This search runs through 15 crystals that contain silicon, one calculation at a time, until one has a minimum direct gap of 2.44 eV, within 0.30 eV. All calculations use HSE06 in VASP. The crystal structures used here had been relaxed beforehand with a different method, PBE. The mean atomic mass needs no new calculation, since it is known for every candidate. Here it is.

| candidate | structure | mean atomic mass (u) |
|---|---|---|
| SiO2 | I4_1/amd | 20.03 |
| Si3GeO8 | Immm | 23.74 |
| SiC | zinc blende | 20.05 |
| Si3Ge | P3m1 | 39.22 |
| Cd2SiO4 | Pbam | 45.27 |
| MoSi2 | P6_422 | 50.71 |
| Si3Ge3N8 | Pm | 29.59 |
| SiO2 | P3_221 | 20.03 |
| Si2SnO6 | C222 | 30.10 |
| YScSi2O7 | C2/m | 27.46 |
| SiO2 | P6_3/mmc | 20.03 |
| HfSiGe4N8 | C2/m | 43.51 |
| TaInSi2O8 | I-4m2 | 39.99 |
| Mg2TiSiO6 | R3 | 22.06 |
| ZrHf2SiO8 | Cm | 50.36 |

Among crystals that contain silicon, a higher mean atomic mass has mostly gone together with a smaller minimum direct gap in earlier results, and the search makes use of this.

The calculation for SiC, the first candidate, gives 5.73 eV. The result is above the target. Turning to a crystal with a higher mean atomic mass, we pick TaInSi2O8 (39.99 u) and get 5.48 eV. The last result lies above the target, which calls for a higher mean atomic mass. The candidate MoSi2, at 50.71 u, yields 1.10 eV. A straight line through the last two results puts the target at a mean atomic mass of about 47.43 u. Of the candidates left, Cd2SiO4 comes nearest (45.27 u), and it gives 2.48 eV. This result is within the tolerance, and so this crystal is the answer to the search.